**Screening crystals that contain titanium for a target formation energy**

The aim is to find, among 11 crystals that contain titanium, one with a formation energy of -0.6545 eV/atom, to within 0.0400 eV/atom. The formation energy is calculated with r2SCAN+D3(BJ) in GPAW, one candidate at a time.

The candidates are listed below with their mean atomic mass, which is already known.

```
candidate          mean atomic mass (u)
ZrTiSe4 (C2/m)                     75.8
Ti2CS2 (I4/mmm)                    34.4
TiPtTe2S2 (P2/m)                   93.7
TiSn2Se6 (C2/m)                    84.3
TiMoTe4 (Pmn2_1)                  109.0
Ti5TeSe8S (P3m1)                   68.7
ZrTi2S6 (P-3m1)                    42.1
Hf3TiSe8 (P-3m1)                  101.3
TiPtS4 (P2/m)                      61.9
TiWSeS3 (P3m1)                     67.8
TiWTe2Se2 (P-6m2)                 107.5
```

Earlier results suggest that, within crystals that contain titanium, the formation energy is mostly higher where the mean atomic mass is higher. This informs the next choice. The first candidate is TiPtS4, with a formation energy of -0.9765 eV/atom. The result falls short, so a higher mean atomic mass is tried: TiSn2Se6, at 84.3 u, gives -0.6796 eV/atom. That matches the target of -0.6545 eV/atom within the tolerance, so this is the crystal looked for, found after two runs.